## Which crystal to pick among crystals of space group P3m1 for a target Debye temperature

This entry follows a search among 14 crystals of space group P3m1 for a Debye temperature of 184.3 K, to within 3.0 K. Each candidate was calculated in turn with Stillinger-Weber in LAMMPS 22 Jul 2025. The table lists the mean nearest-neighbour distance of the candidates, as obtained in earlier calculations.

| candidate | mean nearest-neighbour distance (Å) |
|---|---|
| Cd7HgTe2S6 | 2.56 |
| Cd8Te4Se3S | 2.64 |
| Hg6SeS5 | 2.54 |
| Cd5HgSe4S2 | 2.58 |
| Hg4Te3Se | 2.73 |
| Zn3HgTe4 | 2.66 |
| Zn7HgTe2S6 | 2.40 |
| Hg3SeS2 | 2.55 |
| Cd4Te2SeS | 2.65 |
| Cd6Te2SeS3 | 2.58 |
| Zn3HgS4 | 2.36 |
| Cd5Hg3SeS7 | 2.53 |
| Zn3CdTe2Se2 | 2.55 |
| Zn5HgS6 | 2.35 |

The choice is guided by earlier results for crystals of space group P3m1. In these, crystals with a larger mean nearest-neighbour distance mostly have a lower Debye temperature. The first candidate is Cd5Hg3SeS7, whose Debye temperature comes out at 264.1 K. That is too high, so a crystal with a larger mean nearest-neighbour distance comes next: Zn3HgTe4, with a mean nearest-neighbour distance of 2.66 Å. It gives 184.3 K. That matches the target of 184.3 K, and the search ends with this crystal.